Using r2SCAN in VASP 6.6.1, I look for the biaxial strain in the (010) plane at which the mean nearest-neighbour distance of TaVNi6 (Pmm2) equals 2.460 Å, within 0.002 Å. Keep in mind that the calculations cover just 0, +1.2, +2.4 and +3.6 %. Values in between were not computed.

I start at +3.6 % and get 2.425 Å. Too low on the first run, at a setting that cannot be pushed further: so the remaining candidates all lie on one side. The next run uses +1.2 % and gives 2.451 Å.

A straight line through the last two runs reaches the target at about +0.4 %. The nearest setting available is 0 %, and it gives 2.460 Å. This is within the tolerance of the target, so I stop here after three runs.